**Which of the crystals of space group Pm has the wanted formation energy**

Goal: among 11 crystals of space group Pm, find one whose formation energy is -0.6518 eV/atom within 0.0400 eV/atom. Calculations use PBE+D3(BJ) in VASP 6.6.1, one crystal at a time. We already have the mean nearest-neighbour distance of every candidate from earlier calculations. The table shows them.

\begin{tabular}{lr}
\hline
candidate & mean nearest-neighbour distance (Å) \\
\hline
HfTiSe3S & 2.53 \\
Mo4Se3S5 & 2.43 \\
ZrV3Te2Se6 & 2.54 \\
CrMoS3O3 & 1.86 \\
Bi2SbAsTe5Se & 2.95 \\
TaPtTe2Se2 & 2.63 \\
W3SnTe3Se5 & 2.61 \\
ZrSn3Se5S3 & 2.62 \\
Zr3SnSe6S2 & 2.62 \\
Sn2SeS3 & 2.61 \\
VWMo2Te8 & 2.71 \\
\hline
\end{tabular}

In crystals of space group Pm, a higher formation energy mostly goes with a larger mean nearest-neighbour distance, according to earlier results. This guides the search.

First candidate: TaPtTe2Se2, with -0.3699 eV/atom. The value is above the target. We move to a smaller mean nearest-neighbour distance and try Mo4Se3S5 (2.43 Å), which gives -0.8776 eV/atom. A line through the last two points suggests a mean nearest-neighbour distance of roughly 2.52 Å. Among those left, HfTiSe3S is closest at 2.53 Å and gives -1.2899 eV/atom. HfTiSe3S does not follow the rule of thumb and lands further off. The mean nearest-neighbour distance is not the whole story. We go on. Since the result is too low, the next candidate has a larger mean nearest-neighbour distance: ZrSn3Se5S3, at 2.62 Å, giving -0.6560 eV/atom. This crystal fits, and the search is done after four runs.